Dependence of the density of states near the Fermi level of Zr2HfTaMo2 (Imm2) on biaxial strain in the (001) plane

The aim is the biaxial strain in the (001) plane that brings the density of states near the Fermi level of Zr2HfTaMo2 (Imm2) to 1.050 states/eV per atom within 0.004 states/eV per atom. The calculations use PBEsol in GPAW. Calculations are available only at -3, -1.5, 0, +1.5 and +3 %.

At 0 %, the first calculation yields 1.080 states/eV per atom.

The result lies above the target. To establish the direction, a second run at +1.5 % is needed, and it gives 1.106 states/eV per atom.

From the last two runs, a linear estimate puts the target at about -1.7 %. The closest available setting is -1.5 %, which gives 1.049 states/eV per atom.

The result meets the target of 1.050 states/eV per atom within the tolerance, ending the search after three runs.

The following table summarizes all runs in the order in which they were carried out.

| strain (%) | DOS within 0.2 eV of the Fermi level (states/eV per atom) |
|---|---|
| 0 | 1.080 |
| 1.5 | 1.106 |
| -1.5 | 1.049 |